Among 9 crystals that contain chlorine, we look for one with a band gap of 2.60 eV within 0.20 eV. SCAN calculations in VASP handle one candidate after the other. We take the crystal structures from relaxations carried out with rev-vdW-DF2. The mean atomic mass is available in advance for every candidate and appears in the table below.

| candidate | structure | mean atomic mass (u) |
|---|---|---|
| VClO | P2/c | 34.13 |
| Mg2PCl | R3m | 28.76 |
| WMoSb2Cl2 | P-6m2 | 99.04 |
| HfCl4 | P2/c | 64.06 |
| AlClO | Pmmn | 26.14 |
| CrWSb2Cl2 | P-6m2 | 91.71 |
| ZrWSb2Cl2 | P-6m2 | 98.25 |
| FeClO | P2/c | 35.76 |
| SnPbSbCl | Amm2 | 120.78 |

The search draws on a trend from earlier results: crystals that contain chlorine with a higher mean atomic mass mostly have a smaller band gap.

For VClO, the first candidate, the calculation yields 0.28 eV.

Too low, so we choose AlClO, whose mean atomic mass is lower at 26.14 u. Its result is 6.53 eV.

A straight line through the last two results puts the target at a mean atomic mass of about 31.16 u. Among the remaining candidates, Mg2PCl comes nearest (28.76 u), and it gives 0.65 eV.

After three runs, the search stops with no crystal found. The results and the search rule place the mean atomic mass of the wanted crystal between 26.14 u and 28.76 u. No untried candidate lies in this interval. The nearest value comes from Mg2PCl, with 0.65 eV.